Search over pressure for a target mean nearest-neighbour distance in SiGe (Cm)

The target is a mean nearest-neighbour distance of 2.3773 Å for SiGe (Cm), within 0.0007 Å. To find the pressure that gives it, runs with PBEsol in GPAW were made. Calculations can only be run at 0, 0.5, 1 and 1.5 GPa.

A first run at 0 GPa results in 2.3824 Å.
It is known that pressure usually brings the atoms closer together. As the current value is too high, the next setting is 1 GPa, and it gives 2.3731 Å.
From a linear estimate through the last two runs, the target lies at about 0.55 GPa. The closest setting, 0.5 GPa, gives 2.3777 Å.
That is close enough to 2.3773 Å, so the search stops after three runs.